# Finding the pressure that gives AlInFe2Cu2 (P-6m2) the wanted maximum atomic spin moment

The question addressed here is at which pressure the maximum atomic spin moment of AlInFe2Cu2 (P-6m2) reaches 2.226 μB, within 0.010 μB, and calculations with GPAW at the PW91 level are used to answer it. The structures had been optimised beforehand with PBE, a different method from that of the present calculations. Only the settings 0, 2.5, 5 and 10 GPa are accessible to the calculations, which restricts the comparison to these points.

The first run, at 0 GPa, gives 2.326 μB. A value that is too high at the very end of the range leaves only the settings on one side to be tried, and the search accordingly moved to 5 GPa, where the result was 2.222 μB. This lies within the tolerance, and the search ended there.